**Selecting from crystals of three elements by mean nearest-neighbour distance**

The question is which of 8 crystals of three elements has a mean nearest-neighbour distance of 2.4486 Å. A tolerance of 0.0100 Å is allowed. Each candidate is calculated one at a time with HSE03 in VASP.

Below, each candidate appears with its known mean atomic mass.

| candidate | mean atomic mass (u) |
|---|---|
| AlAgTe2 (P3m1) | 97.51 |
| Sc3GaN4 (Cmmm) | 32.58 |
| AlAgO2 (P3m1) | 41.71 |
| Sc3InN4 (Cmmm) | 38.21 |
| Ca3SiO (Pm-3m) | 32.86 |
| CuInS2 (I-42d) | 60.62 |
| Ca3GeO (Pm-3m) | 41.77 |
| CuBiS2 (I-42d) | 84.16 |

Among crystals of three elements, a higher mean atomic mass mostly goes with a larger mean nearest-neighbour distance. Earlier results show this. We use it to pick the next candidate. First candidate: Sc3GaN4, with a mean nearest-neighbour distance of 2.1942 Å. The value is too low. We choose CuInS2, whose mean atomic mass is higher, at 60.62 u. It returns 2.3814 Å. The value falls short of the target. We pick a higher mean atomic mass. CuBiS2 has 84.16 u and yields 2.4489 Å. The result meets 2.4486 Å. So this crystal is the answer.